Strain normal to the plane of Al3CuIrMo3 (P3m1) as a function of biaxial strain in the (0001) plane

Goal: find the biaxial strain in the (0001) plane at which the strain normal to the plane of Al3CuIrMo3 (P3m1) equals 0.7 % to within 0.1 %. Method: PBEsol calculations in VASP 6.6.1. The available settings are -2, -1, +1 and +2 %. Values between them cannot be run.

Run 1 is at -2 % and gives 1.4 %. The next run uses +1 % and gives -0.6 %. This choice follows from two facts: the value so far is too high, and a crystal that is stretched in a plane usually gets thinner across it. A straight line through the last two runs reaches the target at about -0.9 %. The nearest available setting is -1 %, and it gives 0.7 %. This result is within the tolerance, and the search ends after three runs.